The aim is to find the share of P replaced by As at which the lattice parameter a of AlP (R-3m) reaches 6.87 Å, within 0.02 Å. Calculations with PBE in VASP answer this. Only the settings 0, 25, 50, 75 and 100 % are accessible in the calculations.

A first calculation is made at 25 %. It yields 6.80 Å.

This value is too low. A single run does not show which way to go, so a second run is made at 0 %. It gives 6.72 Å.

A straight line through the last two runs reaches the target at about 47 %. The nearest available setting is 50 %, which gives 6.88 Å.

The result meets the target of 6.87 Å within the tolerance. No further run is needed, and the search ends after three runs.